### The band gap of crystals of four elements: a search for a given value

This search aimed to find, among 15 crystals of four elements, one whose band gap came within 0.100 eV of 3.775 eV. Each candidate was calculated in turn with PBEsol using CP2K 2026.2. The structures used here had previously been relaxed with r2SCAN. The following table lists the known mean atomic mass of each candidate.

```
candidate	mean atomic mass (u)
Sr3HfSn2O9 (Cmmm)	54.85
ZrHfGe2O6 (P4/mmm)	51.10
HfTaVC2 (R3m)	86.88
TaInPb2O6 (I4/m)	80.62
Na4SeSO8 (F222)	23.64
MgSc2HfO6 (P-3m1)	38.87
Rb2Au2ICl5 (P1)	86.90
Cs2TeI3Cl3 (Fmm2)	97.83
Ba3HfPb2O9 (P4/mmm)	76.59
ZrHf2NbN4 (P4/mmm)	74.64
HfTa2NbC4 (C2/m)	85.17
NaAsNF (R3m)	32.73
LiPTeO6 (Imma)	29.06
TaNb3As2P2 (Cm)	83.93
ZrTiGe2O6 (I4mm)	38.03
```

Earlier results for crystals of four elements showed that those with a higher mean atomic mass mostly had a smaller band gap, and this guided the choice of candidates. Starting with NaAsNF, the band gap was found to be 1.317 eV. This was too low, so a crystal with a lower mean atomic mass was tried next: Na4SeSO8, with a mean atomic mass of 23.64 u. It gave 3.812 eV. The search therefore ended with this crystal, which came within the tolerance of the target.